## Pressure as a control on the mean nearest-neighbour distance of FeF2 (rutile)

Goal: a mean nearest-neighbour distance of 2.0011 Å for FeF2 (rutile), within 0.0040 Å, by choice of pressure. The runs are done with PBE+U in the unnamed code. Only the settings 0, 5, 10 and 15 GPa are available for runs.

At 0 GPa, the first calculation yields 2.0325 Å. So far the result is too high. We know that pressure usually brings the atoms closer together. This points to 10 GPa as the next setting, which gives 1.9754 Å.

The last two runs define a line that meets the target near 5.5 GPa. Running at 5 GPa, the nearest setting, gives 2.0016 Å. The result lies within the tolerance, and the target of 2.0011 Å is met after three runs.

The table gives each of these runs in the order in which they were carried out.

| pressure (GPa) | mean nearest-neighbour distance (Å) |
|---|---|
| 0 | 2.0325 |
| 10 | 1.9754 |
| 5 | 2.0016 |